For MnB2 (P6/mmm), find the biaxial strain in the (0001) plane that gives an in-plane stress of 14.03 GPa, within 2.00 GPa. Method PBEsol, program Quantum ESPRESSO. Runs are possible only at -3, -1.5, +1.5 and +3 %.

At -1.5 % the result is -9.48 GPa. So far the value is too low. It is known that more stretching needs more tensile stress, so the next run uses +1.5 % and gives 9.45 GPa.

Right direction, not far enough. Next +3 %: 17.89 GPa. No setting meets the target. The target of 14.03 GPa lies between the results for +1.5 % and +3 %, but neither is within tolerance. Closest is +3 %, with 17.89 GPa. A straight line between the two results reaches the target at about +2.3 %.

The runs described above are listed below in the order they were made.

```
strain (%)  in-plane stress (GPa)
-1.5                        -9.48
1.5                          9.45
3                           17.89
```